Search over pressure for a set volume per atom in AlGaPN (R3m)

Calculations with PET-MAD-S 1.6, run in UPET, are used to find the pressure at which AlGaPN (R3m) has a volume per atom of 14.756 Å³ to within 0.050 Å³. Only the following settings can be calculated: 0, 2, 4, 6 and 8 GPa.

A first run at 0 GPa yields 15.492 Å³. The value so far is too high. Since pressure lowers the volume per atom, the next setting is 4 GPa, which gives 14.961 Å³. Drawing a straight line through the last two results gives about 5.5 GPa, so the next run is at 6 GPa, the nearest setting. It gives 14.723 Å³. The result is close enough to the target, and no further runs are needed.

Table of runs, in order of execution:

| pressure (GPa) | volume per atom (Å³) |
|---|---|
| 0 | 15.492 |
| 4 | 14.961 |
| 6 | 14.723 |